**The band gap of crystals of space group Imm2 and selection of a candidate with the target value**

For a set of 11 crystals of space group Imm2, a candidate with a band gap of 1.382 eV, within 0.080 eV, was sought. The calculations were performed with VASP and RPBE, one candidate at a time. The structures used here were obtained from a preceding relaxation with PBEsol. The mean atomic mass of each candidate, which is already known, is listed in the following table.

| candidate | mean atomic mass (u) |
|---|---|
| TiSiGeSnO8 | 33 |
| Hf3TaWC5 | 96 |
| Nb2P2SeS | 60 |
| Nb2AsP | 73 |
| MgZn2CdGe2O8 | 39 |
| NiPtMo | 117 |
| ZnSiO3 | 28 |
| SiGe | 50 |
| Zn2HgSe3 | 95 |
| Al5As2P3 | 38 |
| NbVO4 | 35 |

Among crystals of space group Imm2, a higher mean atomic mass has been found in earlier results to go mostly with a smaller band gap, and the selection was guided accordingly.

1. The search was started with Zn2HgSe3, giving 0.543 eV.
2. Since the value fell short of the target, Nb2AsP, with a lower mean atomic mass of 73 u, was calculated next, yielding 0.000 eV.
3. Contrary to expectation, the value obtained for Nb2AsP lies further from the target, showing that the mean atomic mass alone does not govern the outcome. The search was continued. As the value was too low, ZnSiO3 was taken next because of its lower mean atomic mass of 28 u. A value of 2.621 eV was obtained.
4. A straight line through the last two results put the target at a mean atomic mass of about 49 u. Of the candidates left, SiGe came nearest, at 50 u, and gave 0.269 eV.
5. Fitting a straight line to the last two results pointed to a mean atomic mass of about 40 u. Next was MgZn2CdGe2O8, with 39 u, the nearest available. Result: 1.415 eV.

Since this result lies within the tolerance, the search was concluded with this crystal.